**Searching crystals of space group I-4 for a target volume per atom**

Which of 13 crystals of space group I-4 has a volume per atom of 16.13 Å³, within 0.60 Å³? We calculate the volume per atom one candidate at a time with PBE in SIESTA. Below, each candidate comes with its known mean atomic mass.

```
candidate	mean atomic mass (u)
ZnGa2S4	47.6
ZnSi2GeP4	39.8
CaLa4ZnSe8	92.3
In2CdSe4	94.0
Zr5HfN8	53.3
ZnCu2SiSe4	67.1
SiGeO4	27.5
ZnAlGaSe4	68.3
ZrHfTi2O8	41.1
BAsO4	25.0
GaInCu2Se4	78.4
ZnGeSn2P4	62.4
BaSrHfSnO6	61.8
```

Among crystals of space group I-4, a higher mean atomic mass mostly goes with a larger volume per atom, according to earlier results. This guides which candidate we try. For In2CdSe4, the first candidate, we get 30.37 Å³. We need a lower result, so we take ZrHfTi2O8, with a lower mean atomic mass of 41.1 u. The calculation gives 10.95 Å³. A straight line through the last two results puts the target at a mean atomic mass of about 55.2 u. Of the crystals left, Zr5HfN8 comes nearest, with 53.3 u. It gives 15.98 Å³. This is the crystal we look for, and no further candidates are needed.